At which biaxial strain in the (100) plane does the mean nearest-neighbour distance of Ga3AsN2 (I-4m2) reach 2.08 Å, within 0.01 Å? We answer this with PBE calculations in VASP. The choice is limited to -4.5, -3, -1.5 and 0 %, the only settings at which runs can be made.

A first run at 0 % gives 2.10 Å.

The current value is too high. Since stretching a crystal usually moves its atoms apart, we choose -1.5 %, and the result is 2.08 Å.

That meets the target: -1.5 % gives 2.08 Å, after two runs.